BaS3 (P-42_1m): finding the biaxial strain in the (110) plane that gives a chosen band gap

The task is to find the biaxial strain in the (110) plane that gives BaS3 (P-42_1m) a band gap of 1.31 eV, to within 0.01 eV. The band gap is calculated with WC in GPAW. A separate relaxation with PBEsol supplied the crystal structures. Calculations can be run only at the settings -3, -2, -1 and 0 %.

At -1 %, the calculation yields 1.26 eV. This is too low. One run does not show which way to go, so a second run follows at -2 %. It gives 1.21 eV. A straight line through the last two runs reaches the target at about 0.0 %. The nearest available setting is 0 %, and it gives 1.30 eV. The tolerance is satisfied. The search therefore ends.